### Screening crystals of four elements by volume per atom

Our goal is a volume per atom of 29.28 Å³, within 0.70 Å³, among 13 crystals of four elements. We compute the volume per atom of one candidate after another with LDA in SIESTA. The table lists the mean atomic mass of each candidate, which we already know.

| candidate | structure | mean atomic mass (u) |
|---|---|---|
| AlGa2InSb4 | Pmm2 | 96 |
| InAgSeS | Cc | 83 |
| Si4Ge3Sn2C3 | P3m1 | 50 |
| AlGaInP3 | Imm2 | 51 |
| Cd4GeTe2S3 | I4mm | 87 |
| InCuPI | I2_12_12_1 | 84 |
| ZrHf2TiO8 | Imm2 | 52 |
| MgCd3Cu2O6 | P31m | 49 |
| In4Sb2AsP | P3m1 | 101 |
| Li3Ag3I5Br | P3m1 | 88 |
| Sr2HfRuO6 | P4/mcc | 55 |
| GaIn2As2P | Imm2 | 80 |
| Si4Ge4PbC | R3m | 62 |

Earlier results on crystals of four elements point to a trend: where the mean atomic mass is higher, the volume per atom is mostly larger. This trend guides the choice. We start with In4Sb2AsP, whose volume per atom comes out at 30.08 Å³. Since the value lies above the target, we move to a lower mean atomic mass and take AlGa2InSb4, at 96 u. It yields 29.72 Å³. With this crystal the search is complete after two runs, since it is the one we are looking for.